Which of 12 crystals of space group Pa-3 has a bulk modulus of 172.15 GPa, within a tolerance of 8.00 GPa? To answer this, the bulk modulus of individual candidates is calculated in turn with PET-OMAD-S in UPET.

Previous calculations have established the mean nearest-neighbour distance of each candidate. The table below presents these values.

\begin{tabular}{lr}
\hline
candidate & mean nearest-neighbour distance (Å) \\
\hline
GeO2 & 1.92 \\
NiSe2 & 2.41 \\
SiO2 & 1.82 \\
RuS2 & 2.24 \\
AlAs & 2.42 \\
PdAs2 & 2.46 \\
PtAs2 & 2.45 \\
OsS2 & 2.28 \\
SnO2 & 2.09 \\
OsTe2 & 2.65 \\
InAs & 2.63 \\
FeSe2 & 2.36 \\
\hline
\end{tabular}

As earlier results for crystals of space group Pa-3 show, those with a larger mean nearest-neighbour distance mostly have a lower bulk modulus, and this relationship informs the order in which candidates are examined.

1. Starting with SiO2, the calculated bulk modulus is 330.45 GPa.
2. To lower the result, a candidate with a larger mean nearest-neighbour distance is selected, namely FeSe2 (2.36 Å). It yields 137.34 GPa.
3. A straight line through the last two results places the target at a mean nearest-neighbour distance of about 2.26 Å. Of the remaining candidates, RuS2 comes nearest, with 2.24 Å, and it gives 172.51 GPa.

As this value is within the tolerance of the target, the search is concluded, and this crystal is the one sought.